The band gap of films that contain aluminium: a screening

We search 15 films that contain aluminium for one whose band gap equals 1.325 eV within 0.050 eV. Each candidate in turn gets a calculation with LDA in Quantum ESPRESSO 7.5. Earlier calculations give the mean nearest-neighbour distance of each candidate, as the following table lists.

| candidate | crystal structure | film | mean nearest-neighbour distance (Å) |
|---|---|---|---|
| MgAl2Ru3(110) | – | 12 Å, Mg at the surface | 2.5439 |
| Ti4AlSi3(001) | – | 10 Å, Al at the surface | 2.4620 |
| YScAlN3(11-20) | P3m1 | 6.3 Å | 1.9916 |
| Al2Cu(100) | I4/mcm | 11.9 Å | 2.4610 |
| Al2Ga3As2P3(11-20) | R3m | 5.8 Å | 2.3514 |
| SrAlAg2Sb(100) | I4mm | 8.9 Å | 2.6868 |
| ScAlO3(11-20) | R3c | 10.1 Å | 1.8837 |
| AlSb(110) | zinc blende | 15.2 Å | 2.6328 |
| Al2Ga5In3N10(11-20) | – | 8 Å, Al at the surface | 1.8978 |
| YScAl2N4(110) | – | 8 Å, Y at the surface | 2.0414 |
| CaZrAl2Pb2(100) | I4mm | 8.5 Å | 2.9032 |
| GaAlP2(100) | P-4m2 | 5.8 Å | 2.3219 |
| Al2Ga3P5(010) | Cm | 7.7 Å | 2.3139 |
| ScAlN2(110) | P4/mmm | 6.4 Å | 2.0472 |
| ZrAlRu2(110) | – | 8 Å, Zr at the surface | 2.5600 |

The choice follows a trend from earlier results for films that contain aluminium: those with a larger mean nearest-neighbour distance mostly have a smaller band gap.

A first calculation for Al2Ga3P5(010) yields 1.148 eV.

The result lies below the target. We therefore turn to YScAl2N4(110), whose mean nearest-neighbour distance of 2.0414 Å is smaller, and obtain 0.218 eV.

With YScAl2N4(110), the result departs from the target despite the rule of thumb, so the mean nearest-neighbour distance alone does not settle it. A smaller mean nearest-neighbour distance should raise the value, so we try ScAlO3(11-20) (1.8837 Å) and find 3.910 eV.

The last two points, on a straight line, place the target near a mean nearest-neighbour distance of 1.9941 Å. We choose YScAlN3(11-20), whose mean nearest-neighbour distance of 1.9916 Å comes closest, and obtain 1.303 eV.

This crystal is therefore the one the search looks for.